Crystals that contain sulfur screened for a target volume per atom

The question addressed here is which of 9 crystals that contain sulfur reaches a volume per atom of 27.28 Å³, with a tolerance of 0.40 Å³. It is answered by calculating the volume per atom with r2SCAN in VASP 6.6.1, candidate by candidate. The table below gives the known mean atomic mass for every candidate.

| candidate | structure | mean atomic mass (u) |
|---|---|---|
| RbCr5S8 | C2/m | 42.99 |
| TiVW2S8 | Cmm2 | 60.25 |
| SrAu2SiS4 | I222 | 79.74 |
| Zn2SO | P-4m2 | 44.70 |
| LaAgSO | P3m1 | 73.71 |
| CdHgSeS | P222_1 | 106.01 |
| Cd2SeS | I2_12_12_1 | 83.96 |
| Cs4SeS | R-3m | 107.11 |
| Cd4Hg2SeS5 | P3m1 | 90.84 |

Previous results for crystals that contain sulfur suggest that the volume per atom is mostly larger when the mean atomic mass is higher, and the candidates are chosen accordingly.

1. Calculated first, Zn2SO gives a volume per atom of 15.32 Å³.
2. This lies below the target. With its higher mean atomic mass of 79.74 u, SrAu2SiS4 is calculated next and gives 23.81 Å³.
3. A linear estimate from the two most recent results places the target near a mean atomic mass of 94.06 u. The closest remaining candidate is Cd4Hg2SeS5 (90.84 u), which yields 26.29 Å³.
4. With the value too low, CdHgSeS is chosen next for its higher mean atomic mass of 106.01 u. The calculation returns 27.50 Å³.

The deviation from the target is within the tolerance, which identifies this crystal as the one sought.